The question was at which pressure the minimum direct gap of GeSn3O8 (I-42m) reached 1.1 eV, within 0.1 eV. I answered it with calculations using LDA in SIESTA 5.4.2. I used structures that had been relaxed beforehand with PBEsol. The calculations could only be run at 0, 5, 10 and 15 GPa.

Starting at 10 GPa, I got 1.4 eV. Too high, and one point was not enough to know the direction. A second run at 5 GPa gave 1.1 eV. Since that was close enough to 1.1 eV, no further runs were needed.